Goal of this search: a band gap of 1.946 eV for WSe2 (single layer), with a tolerance of 0.020 eV. The setting varied is share of Se replaced by S. Calculations use LDA in VASP 6.6.1. The choice of settings is fixed. Calculations can be done at 0, 33.3, 50, 83.3 and 100 %, and at no other values.

At 50 %, the first run gives 1.808 eV.
That is too low. One run does not show which way to go. So a second run follows at 33.3 %. It gives 1.712 eV.
Next comes a linear estimate. The last two runs point to about 74 %. At 83.3 %, the closest setting, the result is 1.894 eV.
By a straight line through the last two points, the target lies at about 98 %. The run at 100 %, the nearest setting, gives 1.994 eV.
Between 83.3 % and 100 % lies the target, 1.946 eV. These two settings are neighbours. Yet neither result is within the tolerance. The nearer one is 100 %, giving 1.994 eV. Drawing a straight line between them, the target is reached at about 92 %.

The next table collects the runs described above. Their order is the order in which they were made.

```
share replaced (%)  band gap (eV)
50                          1.808
33.3                        1.712
83.3                        1.894
100                         1.994
```